Finding the biaxial strain in the (0001) plane that gives Ti3Al (P6_3/mmc) a chosen maximum zone-centre phonon frequency without LO shift

The question is at which biaxial strain in the (0001) plane the maximum zone-centre phonon frequency without LO shift of Ti3Al (P6_3/mmc) reaches 330.92 cm⁻¹, within 1.00 cm⁻¹. Calculations with PBEsol in VASP answer it. Runs are available only at the following settings: -2.25, -1.5, -0.75 and 0 %.

The search starts at 0 %. The value there is 321.60 cm⁻¹. The opening run used the extreme setting at one end. Its value lay below the target. The remaining candidates all lie on one side of it. Of these, -0.75 % comes next. It yields 330.75 cm⁻¹. This value counts as a match for the target of 330.92 cm⁻¹. The search ends here.